## Tuning the density of TiMo2 (Fmmm) by biaxial strain in the (010) plane

At what biaxial strain in the (010) plane does the density of TiMo2 (Fmmm) reach 8.19 g/cm³, within 0.01 g/cm³? Calculations with EAM in LAMMPS were used to find out. Bear in mind that we can only look at 0, +0.5, +1 and +1.5 %, since those are the settings for which runs can be done here.

The first run, at +1.5 %, gives 8.05 g/cm³. The value so far is too low. Since stretching a crystal usually lowers its density, the next setting to try is +1 %, which gives 8.10 g/cm³. From the last two runs, a linear estimate places the target at about +0.10 %. At 0 %, the closest available setting, the result is 8.20 g/cm³. The search is finished: the result lies within the tolerance, reached in three runs.

The runs described in this entry are summarised below, in the order in which they were run.

```
strain (%)  density (g/cm³)
1.5                    8.05
1                      8.10
0                      8.20
```